**Exercise: the strain normal to the plane of ZrO2 (P2_1/c) as a function of the biaxial strain in the (001) plane**

For ZrO2 (P2_1/c), we look for the biaxial strain in the (001) plane at which the strain normal to the plane comes to -0.885 %, allowing a deviation of 0.200 %. Each run uses PET-OMat-S in UPET. Calculations are available only at the following settings: -2, -1, +1 and +2 %.

To start, we try +2 %, which gives -1.777 %.

The value so far is too low. Because a crystal that is stretched in a plane usually gets thinner across it, the next setting should lie on the side this indicates, so we try +1 %. It gives -0.953 %.

This is within the tolerance, so the search ends.